Picking a crystal with a set longitudinal speed of sound from crystals that contain yttrium

The aim is to find, among 13 crystals that contain yttrium, a crystal with a longitudinal speed of sound of 2.73 km/s within 0.20 km/s. Candidates are calculated one after another with PET-MAD-S 1.6 in UPET 0.3.1.

For each candidate, the volume per atom is already available from earlier calculations.

| candidate | volume per atom (Å³) |
|---|---|
| Y5Si3Ge (P6_3/mcm) | 23.75 |
| YHf2 (R-3m) | 25.12 |
| YGaIn4N6 (Cm) | 15.23 |
| YV2InO8 (I-4) | 11.39 |
| Lu2Y (R-3m) | 29.90 |
| ThY (P4/mmm) | 32.09 |
| Ba2YTaO6 (Fm-3m) | 15.12 |
| YSi2 (P6/mmm) | 19.18 |
| Y6Tl2SiC (Fm-3m) | 26.83 |
| LaYB4C4 (P4/m) | 11.01 |
| YMgScOs (F-43m) | 20.38 |
| YScAlInN4 (Pm) | 11.68 |
| YGaN2 (R-3m) | 11.93 |

Within crystals that contain yttrium, those with a larger volume per atom have mostly shown a lower longitudinal speed of sound in earlier results, and this guides the search.

The first candidate is YGaN2, and its longitudinal speed of sound comes out as 6.38 km/s. The result lies above the target. The next candidate therefore has a larger volume per atom: Lu2Y, at 29.90 Å³, which gives 2.78 km/s. The result is close enough to 2.73 km/s, so this crystal is the one the search was looking for.